### Search over strain along [001] under uniaxial stress for a target mean nearest-neighbour distance in V3Mn (Cmmm)

We run Quantum ESPRESSO with PBE at several values of the strain along [001] under uniaxial stress until the mean nearest-neighbour distance of V3Mn (Cmmm) lies within 0.001 Å of 2.475 Å. Runs are possible only at -1.2, 0, +1.2 and +2.4 %, and the search therefore stays within this set.

The first run, at 0 %, gives 2.461 Å. The current value is too low. Since stretching a crystal usually moves its atoms apart, the search moves to +2.4 %, which gives 2.475 Å. With this result inside the tolerance around the target of 2.475 Å, the search concludes after two runs.